Locating a desired Young's modulus among crystals that contain phosphorus

Among 11 crystals that contain phosphorus, one with a Young's modulus of 53 GPa, within 7 GPa, was searched for by calculating candidates one by one with r2SCAN+D3(BJ)-ATM in the unnamed plane-wave code. As a starting point, the following table gives the mean nearest-neighbour distance of each candidate from earlier calculations.

| candidate | structure | mean nearest-neighbour distance (Å) |
|---|---|---|
| Al3AsP2 | Imm2 | 2.377 |
| SrHgPI | Pmm2 | 2.821 |
| KBa4P3O | I4/mcm | 2.662 |
| In4SbP3 | P-43m | 2.600 |
| Al3AsP2 | P3m1 | 2.377 |
| TaPO4 | Cmcm | 1.625 |
| In3AsP2 | Imm2 | 2.561 |
| InP | zinc blende | 2.548 |
| NbPO4 | Cmcm | 1.624 |
| Ga3Sb2P | I-4m2 | 2.521 |
| Al3As2P | Cmc2_1 | 2.393 |

Among crystals that contain phosphorus, a larger mean nearest-neighbour distance has mostly gone with a lower Young's modulus in earlier results. The search was guided by this relation.

With Al3As2P as the first candidate, the Young's modulus is 116 GPa.

Next, KBa4P3O was chosen for its larger mean nearest-neighbour distance of 2.662 Å, since the previous value was too high. It yields 53 GPa.

With this result within the tolerance, the crystal meets the target of 53 GPa, and no further candidates were examined.